Among 15 crystals of three elements, we look for one with a volume per atom of 20.148 Å³, to within 0.500 Å³. Calculations use PET-OMat-S in UPET 0.3.1, one candidate per run.

For each candidate, the mean atomic mass is known in advance:

\begin{tabular}{lrr}
\hline
candidate & structure & mean atomic mass (u) \\
\hline
WMoO6 & Pmm2 & 46.97 \\
GePb3C2 & C222\_1 & 119.71 \\
Pd2SiGe & P4/mmm & 78.39 \\
GePb3C2 & P3m1 & 119.71 \\
Sc3B5N8 & C2 & 18.81 \\
CrCo3Si4 & R3 & 42.64 \\
CoNi9Pt2 & P4/mmm & 81.44 \\
Ni7CuC2 & P4/mmm & 49.84 \\
Zn2HgS3 & P1 & 71.25 \\
Mg2MoB6 & P6/mmm & 23.27 \\
Zr2N2O & I4/mmm & 45.29 \\
NbSi4C5 & R3m & 26.53 \\
MgZnS2 & P-4m2 & 38.45 \\
TaIrSn & half-Heusler & 163.96 \\
ZrNi7Si8 & Cmmm & 45.42 \\
\hline
\end{tabular}

Earlier results for crystals of three elements point to a trend. A higher mean atomic mass mostly comes with a larger volume per atom, so we pick candidates accordingly.

1. First up is WMoO6, which gives 14.325 Å³.
2. That's too low, so next is a crystal with a higher mean atomic mass: CoNi9Pt2, at 81.44 u. It gives 11.680 Å³.
3. With CoNi9Pt2, the value moved the wrong way despite the guide, which shows that the mean atomic mass does not decide everything. We carry on. Because the result is too low, TaIrSn is calculated next. Its mean atomic mass of 163.96 u is higher, and it yields 20.140 Å³.

The value is within the tolerance, so the search ends with this crystal after three runs.